Which of the crystals that contain zirconium has the wanted formation energy

We search 13 crystals that contain zirconium for one with a formation energy of -1.933 eV/atom, within 0.100 eV/atom. Each candidate is calculated separately with r2SCAN in VASP. The mean atomic mass of each candidate is already known:

| candidate | structure | mean atomic mass (u) |
|---|---|---|
| ZrHfSi2O8 | Pm | 37.82 |
| ZrHfPb2O6 | Pmm2 | 78.01 |
| ZrHfO4 | I4_1/a | 55.62 |
| Zr5Hf3N8 | P3m1 | 68.98 |
| ZrHf5Si2O16 | I-4m2 | 53.99 |
| ZrTiNb4N6 | C2 | 49.56 |
| ZrAl2PbO6 | I-42m | 44.84 |
| ZrPdSn | half-Heusler | 105.45 |
| Zr2Nb2CN3 | R-3m | 52.79 |
| Zr2Hf3Ti2Si5 | C2 | 79.51 |
| Zr2Ni | I4/mcm | 80.38 |
| Zr3SiO8 | P4/mmm | 35.81 |
| Sc2ZrPbO6 | R32 | 48.43 |

In crystals that contain zirconium, a higher formation energy mostly goes with a higher mean atomic mass, according to earlier results. This guides the search. First candidate: ZrHfSi2O8, with -3.275 eV/atom. Since the result is too low, the next candidate has a higher mean atomic mass: ZrHfO4, at 55.62 u, giving -3.827 eV/atom. Against the rule of thumb, ZrHfO4 moves away from the target. The mean atomic mass is not all that matters. Since the result is too low, the next candidate has a higher mean atomic mass: Zr2Ni, at 80.38 u, giving -0.318 eV/atom. A line through the last two points suggests a mean atomic mass of roughly 68.98 u. Among those left, Zr5Hf3N8 is closest at 68.98 u and gives -1.956 eV/atom. This crystal fits, and the search is done after four runs.